### Matching a target change in volume per atom in AlB3N4 (Imm2) by varying the pressure

Which pressure gives AlB3N4 (Imm2) a change in volume per atom of -3.1 %, within 0.2 %? To find out, we ran PBE+D3(BJ) calculations in VASP at several settings. We were able to run the calculations at 0.5, 1, 1.5 and 2 GPa, and at no other settings.

Starting at 1.5 GPa, we obtain -4.4 %. The first value is too low. A run at 0.5 GPa is needed to establish the direction, and it gives -1.7 %. From a straight line through the latest two values, the target falls at roughly 1.02 GPa. Running the nearest setting, 1 GPa, gives -3.1 %. The search is therefore complete after three runs.